# Crystals that contain zinc with a desired minimum direct gap

PBE+D3 calculations in Quantum ESPRESSO, one candidate at a time, are used to find which of 15 crystals that contain zinc reaches a minimum direct gap of 1.3 eV within 0.1 eV.

Each candidate's volume per atom, taken from earlier calculations, is listed in the table.

| candidate | structure | volume per atom (Å³) |
|---|---|---|
| Zn3CdTe4 | P-43m | 29.986 |
| Mg3ZnO4 | P4/mmm | 9.524 |
| Zn2AsI | P3m1 | 27.480 |
| ZnSnO2 | P4mm | 16.937 |
| ZnCdTe2 | P-4m2 | 31.532 |
| Na2ZnGeO4 | C222_1 | 13.660 |
| KZnCO3F | P-6m2 | 12.890 |
| MgZnCdTe3 | P3m1 | 32.128 |
| MgZnO2 | R3m | 12.062 |
| ZnPb3O4 | P4mm | 18.538 |
| NaZnP | P4/nmm | 18.313 |
| ZnO | wurtzite | 12.202 |
| ZnCd2S3 | P3m1 | 23.223 |
| Zn2TeSe | R3m | 25.487 |
| Zn2SeS | P3m1 | 20.988 |

Earlier results show that crystals that contain zinc with a larger volume per atom mostly have a smaller minimum direct gap. The selection follows this trend.

The first candidate, ZnPb3O4, gives 1.8 eV.

This is too high, so a crystal with a larger volume per atom follows: ZnCd2S3 (23.223 Å³), giving 1.2 eV.

The search stops here: this is the crystal sought.